The density of SrNb2C2 (P2/m) was to be brought to 5.74 g/cm³, within 0.02 g/cm³, by choice of the biaxial strain in the (001) plane. The runs used r2SCAN in VASP. The set of settings was fixed in advance at -3, -2, -1 and 0 %, so runs could be made at these values only.

The search began at 0 %, which gave 5.61 g/cm³. The next setting, -1 %, was chosen on the side indicated by the fact that stretching a crystal usually lowers its density, as the value so far was too low. It gave 5.69 g/cm³. From the last two runs, a linear estimate pointed to about -1.6 %. At -2 %, the nearest setting available, the result was 5.77 g/cm³. The search stopped here with no setting inside the tolerance. The target, 5.74 g/cm³, lay between the results of the adjacent settings -2 % and -1 %, and neither was within the tolerance. Of the two, -2 % was closer, with 5.77 g/cm³. A straight line between the results met the target at about -1.6 %.

The runs were made in the following order.

| strain (%) | density (g/cm³) |
|---|---|
| 0 | 5.61 |
| -1 | 5.69 |
| -2 | 5.77 |